## Finding a crystal with a target volume per atom among crystals that contain barium

This search asks which of 12 crystals that contain barium reaches a volume per atom of 13.081 Å³, with a tolerance of 0.700 Å³. The calculations use PET-OMAD-S in UPET 0.3.1 and treat the candidates one by one.

To guide the search, we use the mean atomic mass, which is already known for every candidate and is listed in the following table.

| candidate | structure | mean atomic mass (u) |
|---|---|---|
| BaCu2AsP | P4mm | 74.1 |
| BaMg2SbAs | C2/m | 76.5 |
| Ba2GaSbO6 | P4/mmm | 56.2 |
| BaCaPd4P4 | I4/mmm | 72.7 |
| Ba3CaS4 | Pm-3m | 72.5 |
| BaCd2As2 | P-3m1 | 102.4 |
| Ba3SrS4 | Pm-3m | 78.5 |
| BaHfH6 | C2/m | 40.2 |
| Ba2NbBiO6 | P4/mmm | 67.3 |
| Ba2SbCl | R-3m | 108.0 |
| Ba2ZrTiS6 | P-3m1 | 60.6 |
| Ba3CdO4 | Pm-3m | 73.5 |

We can let earlier results guide the search. Among crystals that contain barium, those with a higher mean atomic mass have mostly also shown a larger volume per atom.

Our first choice is Ba3SrS4. Its volume per atom turns out to be 30.724 Å³. Since the result is too high, the next candidate should have a lower mean atomic mass. BaHfH6, at 40.2 u, gives 9.357 Å³. To bring the value up toward the target, we pick a crystal with a higher mean atomic mass, namely Ba2GaSbO6 with 56.2 u. It yields 13.261 Å³. So this is the crystal we were looking for, with a result close enough to 13.081 Å³. The search took three runs.